The question here is which biaxial strain in the (010) plane gives AlGaIn6S8 (Amm2) a band gap of 1.21 eV, within 0.01 eV. It is answered by a series of HSE06@PBE calculations in GPAW. Structural relaxation was done separately, with r2SCAN, before the properties were calculated. Calculations are available only at the settings -2.4, -1.2, 0, +1.2 and +2.4 %.

At +1.2 %, the first calculation yields 1.30 eV. A second point is needed, as the value is too high but one run cannot show which way to go. At −1.2 %, the result is 1.21 eV. The result falls within the tolerance, which ends the search after two runs.